We now use VASP and PBEsol to find out at what biaxial strain in the (100) plane the volume per atom of RbAuSe (Cmcm) comes to 32.958 Å³, allowing a tolerance of 0.080 Å³. We are limited to a fixed set of settings here, namely 0, +0.8, +1.6 and +2.4 %, so no other values can be chosen.

Starting at 0 %, we obtain 31.980 Å³.

With the value currently too low, we can use the fact that stretching a crystal usually gives it more volume. This points us to +1.6 %, which gives 32.990 Å³. The result is close enough to the target value of 32.958 Å³, so no further runs are needed.